Searching crystals of space group P4_2/mcm for the desired volume per atom

This section follows a search through 10 crystals of space group P4_2/mcm for a volume per atom of 10.9 Å³, with a tolerance of 0.7 Å³, where each candidate was calculated in turn with PET-MAD-S 1.6 in UPET.

The following table gives the known mean atomic mass of each candidate.

| candidate | mean atomic mass (u) |
|---|---|
| ZrWC | 95.7 |
| Cs2TiCu2Se4 | 84.1 |
| Sb2O3 | 58.3 |
| KBiF6 | 45.3 |
| Cs2TiAg2Se4 | 93.9 |
| Y2O3 | 45.2 |
| Cs2TiAg2S4 | 73.1 |
| P2O3 | 22.0 |
| Cs2TiAg2Te4 | 115.5 |
| Ga2TeSe | 86.5 |

Since earlier results for crystals of space group P4_2/mcm mostly pair a higher mean atomic mass with a larger volume per atom, candidates were chosen with this in mind.

The search begins with Ga2TeSe, which gives a volume per atom of 26.6 Å³.

To bring the value down, the search moves to a lower mean atomic mass and takes Y2O3 (45.2 u), which gives 16.0 Å³.

A straight line through the last two results puts the target at a mean atomic mass of about 25.3 u. Of the candidates left, P2O3 comes nearest, at 22.0 u, and it gives 10.8 Å³.

That matches 10.9 Å³ within the tolerance, so this crystal is the one being looked for.